# Finding the right share of Cl replaced by H for a chosen lattice parameter a in KCl (rock salt)

We want the share of Cl replaced by H at which KCl (rock salt) has a lattice parameter a of 6.15 Å, to within 0.03 Å, and we find it with PET-OMAD-S calculations in UPET. Runs are possible at 0, 25, 50, 75 and 100 %, and at no other settings.

The search opens at 50 %, with a result of 6.07 Å.
The value is below the target, and it is not yet clear which way the setting should change. At 0 % the result is 6.24 Å.
A straight line through the last two runs reaches the target at about 26 %. The nearest available setting is 25 %, which gives 6.16 Å.
This is close enough to the target of 6.15 Å, and the search stops.